## Finding the shear strain between [110] and [001] that gives BaSrHf2O6 (P4/mmm) a chosen minimum direct gap

Calculations with PBE, run in VASP 6.6.1, can tell us at which shear strain between [110] and [001] the minimum direct gap of BaSrHf2O6 (P4/mmm) comes to 3.66 eV, within a tolerance of 0.01 eV. Only the following settings can be computed: 0, +1.5, +3 and +4.5 %.

We begin at 0 %, which gives 3.94 eV. The first run already used a setting at one end of the available range, and its result came out too high. That leaves only settings on one side to try, so the next run uses +1.5 %. It gives 3.85 eV.

A linear estimate from the last two runs puts the target near +4.7 %. The nearest setting we can use is +4.5 %, and it yields 3.66 eV. That result lies within the tolerance, and the search ends here, after three runs.